We want to know at which strain along [110] under uniaxial stress the mean nearest-neighbour distance of ZnO (zinc blende) comes to 1.9664 Å, allowing 0.0004 Å either way. PET-MAD-S 1.6 calculations in UPET will tell us. Keep in mind that runs exist for -2.4, -1.2, 0, +1.2 and +2.4 % only.

Starting at 0 %, we obtain 1.9710 Å. At this point the result is too high, and stretching a crystal usually moves its atoms apart. The search therefore continues with -1.2 %, which yields 1.9683 Å.

Drawing a straight line through the last two results, we expect the target at about -2.0 %. We run at the closest available setting, -2.4 %, and get 1.9664 Å. That meets the target of 1.9664 Å within the tolerance, and the search ends.